Searching films that contain indium for a target surface energy

This protocol describes a search through 13 films that contain indium for a surface energy of 0.315 J/m², within 0.040 J/m². The candidates are calculated one by one with the unnamed code at the PBE level.

For each candidate, the mean nearest-neighbour distance is known from previous calculations, as listed here.

\begin{tabular}{lrrr}
\hline
candidate & crystal structure & film & mean nearest-neighbour distance (Å) \\
\hline
Cs6InAs3(010) & P2\_1/m & 12.9 Å & 3.230 \\
YScAlInN4(010) & Cm & 7.0 Å & 1.983 \\
In4CdAs4S(11-20) & R3m & 4.3 Å & 2.575 \\
Mg3ZnIn2(010) & P-62m & 5.0 Å & 2.988 \\
Al3GaInAs5(11-20) & R3m & 4.1 Å & 2.442 \\
Ca2InN(001) & Cmcm & 10.0 Å & 2.511 \\
MgAlInO4(11-20) & R3m & 5.0 Å & 1.914 \\
In2Ag(101) & I4/mcm & 8.9 Å & 2.915 \\
GaIn2Sb2As(010) & Cm & 9.0 Å & 2.619 \\
In2CN(11-20) & R-3m & 5.0 Å & 2.302 \\
GaInSb2(11-20) & R3m & 4.5 Å & 2.698 \\
YScInN3(100) & Imm2 & 8.4 Å & 2.215 \\
Y2ScInN4(100) & I4/mmm & 9.5 Å & 2.272 \\
\hline
\end{tabular}

Among films that contain indium, a larger mean nearest-neighbour distance mostly goes with a lower surface energy, as earlier results show. We use this to choose which candidate to calculate.

Run 1: MgAlInO4(11-20), which gives 1.177 J/m².

Too high. The next candidate should have a larger mean nearest-neighbour distance, so we take Ca2InN(001), whose mean nearest-neighbour distance is 2.511 Å. Result: 0.577 J/m².

A straight line through the two latest points gives a mean nearest-neighbour distance of about 2.772 Å. The nearest candidate left is GaInSb2(11-20) (2.698 Å), which gives 0.299 J/m².

This crystal is therefore the one we were looking for, and the search ends after three runs.